Using PBE+D3(BJ) in CP2K, we calculate the band gap of candidates from a set of 10 crystals of space group P3m1, one at a time, until one lies within 0.070 eV of 1.816 eV. Before running these calculations, we relaxed all structures with PBEsol.

The table below lists the mean atomic mass of each candidate, which is already known.

| candidate | mean atomic mass (u) |
|---|---|
| Al3Ga2InN6 | 34.9 |
| Hg3Pb3Te4Se2 | 157.6 |
| AlGaIn2As4 | 78.3 |
| AlAgO2 | 41.7 |
| Cd6Te2SeS3 | 92.1 |
| LiAlO2 | 16.5 |
| AlGaInN3 | 42.3 |
| AlGa2Sb3 | 88.6 |
| Cu2SeS | 59.5 |
| Ga2In2Sb3P | 95.7 |

Earlier results for crystals of space group P3m1 show that those with a higher mean atomic mass mostly have a smaller band gap. We use this to guide the choice.

The first candidate is AlGaInN3, and its band gap comes out as 0.800 eV. Too low. We pick LiAlO2, whose mean atomic mass is lower at 16.5 u, and obtain 2.105 eV. A linear estimate from the last two results points to a mean atomic mass of roughly 22.2 u. The closest candidate left is Al3Ga2InN6, at 34.9 u, which gives 1.250 eV. The search stops here with no hit. Judging from the results and the selection rule, the mean atomic mass of the wanted crystal should lie between 16.5 u and 34.9 u, and no candidate left on the list has a mean atomic mass in that window. For reference, the nearest value came from LiAlO2: 2.105 eV.